The search ran over 14 crystals of space group Imm2, looking for a formation energy of −1.2428 eV/atom within 0.0800 eV/atom. Candidates were calculated one after another with PBEsol in Quantum ESPRESSO 7.5.

From earlier calculations we already had the volume per atom of each candidate, listed below.

```
candidate	volume per atom (Å³)
Ti3Nb2C2N3	10.0
GeSn2Pb3	35.7
NbMo	16.3
Ga2InAs3	24.4
NbNiPt	14.2
CuAuSn2	20.4
Ga3Sb2P	25.3
AlGa2In2P5	22.1
Si3GeSn2	24.9
Ti2SiGeO8	9.5
YScInN3	12.7
Al2In3P5	23.2
Mg2Zn2CdO5	12.6
HfTaNbC3	11.3
```

Earlier results for crystals of space group Imm2 showed that those with a larger volume per atom mostly had a higher formation energy. We used that to guide the choice.

We picked Ti3Nb2C2N3 to start with, and it came out at −1.3354 eV/atom.

The value was too low. Next came Mg2Zn2CdO5, a crystal with a larger volume per atom (12.6 Å³), and it gave −1.8427 eV/atom.

The result for Mg2Zn2CdO5 moved away from the target, against the rule of thumb, so volume per atom was not all that mattered. We went on with the search. Since the result was below the target, we moved to a larger volume per atom and took NbMo (16.3 Å³), which gave −0.1017 eV/atom.

Joining the last two results with a straight line, we put the target at a volume per atom of roughly 13.9 Å³. We took NbNiPt, the closest one left at 14.2 Å³, and got −0.5147 eV/atom.

With the result above the target, we chose YScInN3, which had a smaller volume per atom at 12.7 Å³, and got −1.2380 eV/atom.

So this was the crystal we had been looking for.